Finding the share of S replaced by Se that gives YAuS2 (P3m1) the wanted lattice parameter c

The question here is what share of S replaced by Se brings the lattice parameter c of YAuS2 (P3m1) to 5.8499 Å, to within 0.0300 Å. Calculations with PET-OMat-S in UPET 0.3.1 answer it. Calculations were possible at 0, 16.7, 66.7, 83.3 and 100 %, and at no other settings.

First run at 100 %: 6.2733 Å. The value from the first run is too high, and that run used the end setting of the range. So the only settings worth trying are on the opposite side. With 83.3 % the result is 6.1834 Å. A straight line through the last two runs reaches the target at about 21 %. The nearest available setting is 16.7 %, which gives 5.8446 Å. That meets the target of 5.8499 Å within the tolerance. The search is finished.